Which of the 12 crystals that contain scandium has a minimum direct gap of 3.513 eV, within 0.200 eV? We calculate the minimum direct gap of one candidate after another with PBE in VASP 6.6.1.

The following table gives the mean nearest-neighbour distance of every candidate, as found in earlier calculations.

```
candidate,structure,mean nearest-neighbour distance (Å)
Na2ScTe2F,Cmmm,2.6128
LaScNb2O8,I-4,1.9621
Sc2PbTe4,Pnma,2.9585
Sc5GaN6,Cm,2.0891
Lu2ScAlO6,R3,2.0178
CaSc2Si2O8,P-3c1,1.7478
ScAl6InN8,R-3m,2.0856
ScCuSO,Pmm2,2.1179
KScZr2O6,P4/mmm,2.1996
Sc5AlN6,P31m,2.0616
RbScPBr,R3m,2.8904
Ca2ScTaO6,Pmm2,2.0303
```

Within crystals that contain scandium, those with a larger mean nearest-neighbour distance have in earlier results mostly shown a smaller minimum direct gap, so the mean nearest-neighbour distance serves as a guide when choosing among the candidates. ScCuSO is calculated first, and its minimum direct gap is 0.475 eV. Since the result is below the target, we turn to a crystal with a smaller mean nearest-neighbour distance, namely CaSc2Si2O8 (1.7478 Å). It gives 4.769 eV. Drawing a straight line through the last two results, we expect the target near a mean nearest-neighbour distance of 1.8561 Å. The closest remaining candidate is LaScNb2O8 (1.9621 Å), which yields 3.497 eV. We have therefore found the crystal in question and can stop here.